# Finding the strain along a shortest lattice vector under uniaxial stress at which B2PN (single layer) attains a chosen ionisation energy

I sought the strain along a shortest lattice vector under uniaxial stress at which the ionisation energy of B2PN (single layer) reaches 4.70 eV within 0.03 eV, using PBE calculations in CP2K. Calculations can be carried out only at the following settings: -1.6, -0.8, 0, +0.8 and +1.6 %.

I began at +1.6 % and obtained 5.28 eV. Starting from an extreme setting gave a value that was too high. With every remaining setting on one side, +0.8 % was tried next, and the result was 5.15 eV. A linear estimate from the last two runs places the target near -1.97 %. I therefore ran at -1.6 %, the closest setting available, and obtained 4.71 eV. The result agrees with the target within the tolerance, and the search was complete after three runs.